**Screening crystals of space group R32 by transverse speed of sound**

Using MACE-MPA-0 in MACE 0.3.16, we calculate the transverse speed of sound of 11 crystals of space group R32 one after the other until one of them comes within 0.090 km/s of 2.170 km/s.

For every candidate we already know the mean atomic mass, as listed below.

<table>
<tr><th>candidate</th><th>mean atomic mass (u)</th></tr>
<tr><td>LaSc2AlO6</td><td>35.2</td></tr>
<tr><td>AlGaS3</td><td>38.6</td></tr>
<tr><td>LiCuBi2O6</td><td>58.4</td></tr>
<tr><td>MgGeO3</td><td>29.0</td></tr>
<tr><td>AlGaSe3</td><td>66.7</td></tr>
<tr><td>CdSnO3</td><td>55.8</td></tr>
<tr><td>CrFeO3</td><td>31.2</td></tr>
<tr><td>Ta2InCuO6</td><td>63.6</td></tr>
<tr><td>AlGaO3</td><td>28.9</td></tr>
<tr><td>Sc2AlBiO6</td><td>42.2</td></tr>
<tr><td>ScFeO3</td><td>29.8</td></tr>
</table>

In crystals of space group R32, as earlier results show, the transverse speed of sound mostly decreases as the mean atomic mass becomes higher. This served as our guide in the search.

1. The first candidate is Sc2AlBiO6, and its transverse speed of sound comes out as 2.565 km/s.
2. The result is above the target. We therefore pick CdSnO3, whose mean atomic mass is higher at 55.8 u, and obtain 2.611 km/s.
3. With CdSnO3 the value went the wrong way, contrary to the rule of thumb. This shows that the mean atomic mass alone does not decide the result, and the search goes on. To bring the value down, we take Ta2InCuO6, which has a higher mean atomic mass (63.6 u). This gives 2.352 km/s.
4. To bring the value down, we take AlGaSe3, which has a higher mean atomic mass (66.7 u). This gives 2.118 km/s.

This is the crystal we were looking for, so the search ends here.